Tuning the volume per atom of Ti2NbVO8 (Cmm2) by pressure

The aim is to find the pressure that brings the volume per atom of Ti2NbVO8 (Cmm2) to 10.58 Å³, to within 0.02 Å³. Calculations use PBEsol in VASP. We can run at 0, 3, 6 and 12 GPa only.

A first run at 3 GPa returns 10.43 Å³. It is known that pressure lowers the volume per atom. As the current value is too low, the search moves to 0 GPa and obtains 10.57 Å³. Since this falls within the tolerance, no further run is needed.